Problem: which of the 14 crystals that contain zinc has a formation energy of −1.40 eV/atom, to within 0.06 eV/atom? The formation energy is calculated with PBE+D3(BJ) in VASP, one candidate at a time.

For reference, earlier calculations provide the mean nearest-neighbour distance of every candidate:

| candidate | mean nearest-neighbour distance (Å) |
|---|---|
| ZnSn7O8 (Cm) | 2.16 |
| BaZn (CsCl type) | 3.48 |
| ZnO (P4_2/mnm) | 1.96 |
| MgZnSnO4 (Pmc2_1) | 1.97 |
| MgZnAsCl (P3m1) | 2.46 |
| ZnCdBr4 (C2/m) | 2.67 |
| MgZnGe4O10 (Amm2) | 1.89 |
| Zn2BrN (P3m1) | 2.09 |
| ZnSnO3 (R-3) | 2.04 |
| ZnSe (NiAs type) | 2.65 |
| ZnO (zinc blende) | 1.99 |
| Zn2GeP2Cl2 (C2) | 2.32 |
| Mg2ZnCl6 (C2/m) | 2.48 |
| ZnCdAsI (R3m) | 2.54 |

For crystals that contain zinc, earlier results show the formation energy is mostly higher where the mean nearest-neighbour distance is larger. That points the way.

We begin with MgZnAsCl, which gives −0.69 eV/atom. Too high. We therefore take ZnO (zinc blende), whose mean nearest-neighbour distance is smaller (1.99 Å), and obtain −1.44 eV/atom. This crystal therefore meets the requirement, which ends the search.